Among 15 single layers, I looked for an in-plane Young's modulus of 65.56 N/m to within 2.00 N/m, calculating one candidate at a time with r2SCAN in the unnamed plane-wave code.

Here is the mean nearest-neighbour distance of each candidate, as found in earlier calculations.

| candidate | mean nearest-neighbour distance (Å) |
|---|---|
| SnSeS | 2.632 |
| ZrS3 | 2.339 |
| ZnGa2Se4 | 2.410 |
| ZrHf2S6 | 2.550 |
| HfTiS4 | 2.461 |
| Al2TeSe | 2.554 |
| VWTe4 | 2.715 |
| ZrSeS | 2.612 |
| HfTiTe4 | 2.814 |
| GaTe | 2.553 |
| PbSnS2 | 2.593 |
| TaS2 | 2.473 |
| VS2 | 2.360 |
| NbSn3S8 | 2.529 |
| HfTiSe4 | 2.594 |

For single layers, earlier results show a clear tendency: a larger mean nearest-neighbour distance mostly comes with a lower in-plane Young's modulus. I let this guide the choice. I began with PbSnS2 and got 49.85 N/m. Falling short of the target, I turned to a crystal with a smaller mean nearest-neighbour distance, HfTiS4 at 2.461 Å. It gives 84.75 N/m. A straight line through the last two results puts the target at a mean nearest-neighbour distance of about 2.534 Å. Of the remaining candidates, NbSn3S8 comes nearest (2.529 Å), and it gives 66.49 N/m. This crystal fits the target of 65.56 N/m, and I stopped there after three runs.